# The in-plane stress of HfO2 (P4_2/nmc) as a function of biaxial strain in the (100) plane: locating a target value

At what biaxial strain in the (100) plane does the in-plane stress of HfO2 (P4_2/nmc) reach −8.6 GPa, to within 0.7 GPa? We answer this with r2SCAN calculations in the unnamed plane-wave code. Calculations are available only at -2.4, -1.2, +1.2 and +2.4 %, so the answer has to be one of these settings.

At +1.2 %, the starting point, the result is 3.3 GPa. −2.4 % is the next choice: the value is too high, and more stretching needs more tensile stress. It yields −8.3 GPa. The result is therefore acceptable and no further runs are needed.